Selecting a crystal from crystals that contain aluminium by its elastic constant C11

We search 9 crystals that contain aluminium for a crystal with an elastic constant C11 of 300.7 GPa, accepting deviations up to 10.0 GPa. Each candidate is calculated separately with r2SCAN in the unnamed code. The table below gives, for each candidate, the formation energy obtained in earlier calculations.

```
candidate             formation energy (eV/atom)
ScAlO3 (R-3)                               −3.52
Al5AgWMo (P4/mmm)                          −0.10
Ti2AlB (P6_3/mmc)                          −0.40
Sc3AlN4 (R-3m)                             −1.95
Al3InO6 (R-3)                              −2.81
ThAl4C4 (I4/m)                             −0.39
Ta3Al (Pm-3n)                              −0.15
Sc2Al4FeGe2 (I4/mmm)                       −0.53
TiAlAg (P3m1)                              −0.04
```

In earlier results for crystals that contain aluminium, those with a higher formation energy have mostly shown a lower elastic constant C11, and the selection of candidates relies on this.

The calculation for ThAl4C4, the first candidate, yields 331.0 GPa. This is too high, so the next candidate should have a higher formation energy. We choose TiAlAg, whose formation energy is −0.04 eV/atom, and obtain 186.1 GPa. The result is below the target, so we continue with Ta3Al, a candidate with a lower formation energy (−0.15 eV/atom), and obtain 295.1 GPa. Since the value falls inside the tolerance, the search ends here with this crystal as the one sought.